Which of 13 crystals of space group Imm2 has a transverse speed of sound of 3.124 km/s, within 0.080 km/s? To answer this, the transverse speed of sound of one candidate after another is calculated with MACE-MPA-0 in MACE 0.3.16.

The table below gives the mean nearest-neighbour distance of each candidate, taken from earlier calculations.

```
candidate   mean nearest-neighbour distance (Å)
Al2CoRh                                   2.500
Mg2GeH2O5                                 1.530
SiSn                                      2.545
Ga3AsP2                                   2.397
AlIn2AsN2                                 2.087
MnCrTe2                                   2.833
Hf2Ti3C2N3                                2.165
Hf2Ti2NbN5                                2.177
TaNbCS                                    2.325
Ta2AlRhO8                                 1.949
Mg2CdSe2S                                 2.531
CeZnCu                                    2.752
Al3Ga2AsN4                                1.992
```

Earlier results for crystals of space group Imm2 show that those with a larger mean nearest-neighbour distance mostly have a lower transverse speed of sound. This trend guides the choice of the next candidate. The first calculation, for Ta2AlRhO8, yields a transverse speed of sound of 3.382 km/s. The result lies above the target, so the next choice is Al3Ga2AsN4, with a larger mean nearest-neighbour distance of 1.992 Å. This gives 3.829 km/s. The result for Al3Ga2AsN4 moved away from the target, contrary to the rule of thumb, so the mean nearest-neighbour distance is evidently not all that counts. The search continues. To bring the value down toward the target, we move to a larger mean nearest-neighbour distance with TaNbCS, whose mean nearest-neighbour distance is 2.325 Å. Its result is 3.051 km/s. Its result matches the target of 3.124 km/s within the tolerance, so the search stops after three runs with this crystal.